The share of Te replaced by Se is sought at which the mean nearest-neighbour distance of GeTe (single layer) comes to 2.5931 Å, to within 0.0080 Å. Runs use PET-OMAD-S with UPET. The answer is limited to the computed settings, which are 0, 37.5, 50, 75 and 100 %.

The search begins at 100 % with a result of 2.5088 Å. A value below the target at the end of the range leaves only one direction open. The run with 50 % comes next and gives 2.5949 Å. The result lies within the tolerance, and the search stops here.